# Searching crystals of space group P6_3mc for a crystal with the minimum direct gap I need

The question is which of 11 crystals of space group P6_3mc has a minimum direct gap of 2.462 eV, within 0.050 eV. The minimum direct gap is calculated for one candidate at a time with PBE0@PBE in GPAW 26.7.0. Before these calculations, all structures had been relaxed with PBEsol.

The mean atomic mass is already known for every candidate and is listed below.

| candidate | mean atomic mass (u) |
|---|---|
| Zn2CdS3 | 56.6 |
| AlIn2N3 | 49.8 |
| Zn2CdO3 | 48.5 |
| ZnO | 40.7 |
| HfSiC2 | 57.6 |
| Zn2CdTe3 | 104.3 |
| Zn2CdSe3 | 80.0 |
| Zn2GeO3 | 41.9 |
| MgS | 28.2 |
| Mg2Pd3O8 | 38.1 |
| KMgSb | 61.7 |

Among crystals of space group P6_3mc, earlier results indicate that a higher mean atomic mass usually goes with a smaller minimum direct gap. That trend is used to guide the search.

The search begins with Zn2CdS3, for which the minimum direct gap is 3.350 eV. As the result lies above the target, the search continues with Zn2CdSe3, where the mean atomic mass is higher at 80.0 u, and obtains 2.487 eV. This crystal fits the requirement, so no further candidates need to be checked.